Tuning the density of Si3Ge5 (P3m1) by strain along [1-100] under uniaxial stress

Target: a density of 4.228 g/cm³ for Si3Ge5 (P3m1), within 0.006 g/cm³. The setting varied is strain along [1-100] under uniaxial stress, and the density is calculated with PET-MAD-S 1.6 using UPET. Runs are available only at 0, +1.2, +2.4 and +3.6 %.

Run 1 was made at 0 % and gave 4.267 g/cm³. At this stage the value is too high. Given that stretching a crystal usually lowers its density, +1.2 % is the setting to try. It returns 4.239 g/cm³. Right direction, but short of the target. Going on to +2.4 % gives 4.211 g/cm³. No available setting meets the target. Neighbours +1.2 % and +2.4 % bracket 4.228 g/cm³, yet both miss the tolerance. Closest: +1.2 %, at 4.239 g/cm³. Linear interpolation puts the target at about +1.7 %.